**Finding the share of S replaced by Se that gives HgS (zinc blende) a target density**

Question: at which share of S replaced by Se does the density of HgS (zinc blende) come to 7.752 g/cm³, within 0.030 g/cm³? I answer it with Stillinger-Weber calculations in LAMMPS 22 Jul 2025. Only 0, 25, 50, 75 and 100 % can be computed, so I stay with those.

Starting point 100 %. Result: 8.246 g/cm³. I started at one end of the available settings and the value was too high. Every remaining setting lies on one side. With 75 % the value is 8.130 g/cm³. Closer, not there yet. I continue to 50 % and get 8.000 g/cm³. A straight line through the last two runs reaches the target at about 2 %. The nearest setting available is 0 %, which gives 7.687 g/cm³. Bracketed by 0 % and 50 %. I try 25 %, which lies between, and get 7.854 g/cm³. Neither 0 % nor 25 % is within the tolerance, although the target falls between their results. Closest: 0 %, giving 7.687 g/cm³. Linear interpolation puts 7.752 g/cm³ at about 10 %.